**Finding the thickness of a film with (10-10) faces that gives LiBr (wurtzite) its wanted ionisation energy**

This search asks at which thickness of a film with (10-10) faces LiBr (wurtzite) reaches an ionisation energy of 6.994 eV, within 0.005 eV. GPAW with PBEsol+D3 supplies the values. Only the settings 3.6, 7.2, 10.7 and 14.3 Å are available for a run, and the search stays within them.

At 7.2 Å, the first calculation yields 7.167 eV. The result lies above the target, and one run leaves the direction open. We therefore calculate at 3.6 Å and find 7.247 eV. Since the value moves away from the target, the search continues on the other side at 10.7 Å and finds 7.010 eV. The value moves toward the target without reaching it. A run further on, at 14.3 Å, returns 6.997 eV. This lies within the tolerance, so the search stops after four runs.